At which strain along [0001] under uniaxial stress does the density of HfTi3N4 (R-3m) reach 7.907 g/cm³, within 0.005 g/cm³? Calculations with PBEsol in VASP answer this question. For this search, the permitted settings are -1, 0, +1 and +2 % and no others.

The search begins at 0 %, which gives 7.977 g/cm³. Because stretching a crystal usually lowers its density, a value that is too high calls for a move toward +2 %. The run there gives 7.905 g/cm³. This lies within the tolerance, and the search ends here. About +1.94 % would give exactly 7.907 g/cm³, interpolating between the runs.